Among 11 crystals of four elements, we look for one with a formation energy of −1.34 eV/atom, to within 0.10 eV/atom. Calculations use PBEsol in GPAW 26.7.0, one candidate per run.

Below, each candidate appears with its mean atomic mass, which is already known.

```json
[
  {"candidate": "Ba2TaVO6 (P4/mmm)", "mean atomic mass (u)": 60},
  {"candidate": "TaNb3As2P2 (Cm)", "mean atomic mass (u)": 84},
  {"candidate": "Cu3Ag3GeSn (Pmm2)", "mean atomic mass (u)": 88},
  {"candidate": "LaAlAsP (P3m1)", "mean atomic mass (u)": 68},
  {"candidate": "Ta5NbMn2S12 (P321)", "mean atomic mass (u)": 75},
  {"candidate": "Sr2HfSnS6 (P-3m1)", "mean atomic mass (u)": 66},
  {"candidate": "TiMnNiO4 (Imma)", "mean atomic mass (u)": 32},
  {"candidate": "Na2HfMoO6 (R3)", "mean atomic mass (u)": 42},
  {"candidate": "ZrVSiC (R3m)", "mean atomic mass (u)": 46},
  {"candidate": "NiCuAgSn (Pmn2_1)", "mean atomic mass (u)": 87},
  {"candidate": "NaTlSb2Te4 (C2/m)", "mean atomic mass (u)": 123}
]
```

We choose candidates with one rule in mind: in earlier results for crystals of four elements, those with a higher mean atomic mass mostly had a higher formation energy.

Candidate one: Ta5NbMn2S12. Result: −1.15 eV/atom. That result is too high, so a crystal with a lower mean atomic mass comes next: LaAlAsP, whose mean atomic mass is 68 u. It gives −0.52 eV/atom. The result for LaAlAsP moved away from the target, against the rule of thumb, so the mean atomic mass is not all that counts. The search goes on. With the value above the target, a candidate with a lower mean atomic mass is needed, and Na2HfMoO6 (42 u) gives −2.44 eV/atom. A linear estimate based on the last two results gives a mean atomic mass of about 57 u. The closest remaining candidate, Ba2TaVO6 with 60 u, gives −2.91 eV/atom. With Ba2TaVO6, the value moved the wrong way despite the guide, which shows that the mean atomic mass does not decide everything. We carry on. Because the result is too low, Sr2HfSnS6 is calculated next. Its mean atomic mass of 66 u is higher, and it yields −1.35 eV/atom. The result is close enough to −1.34 eV/atom, so we have found the crystal we were after.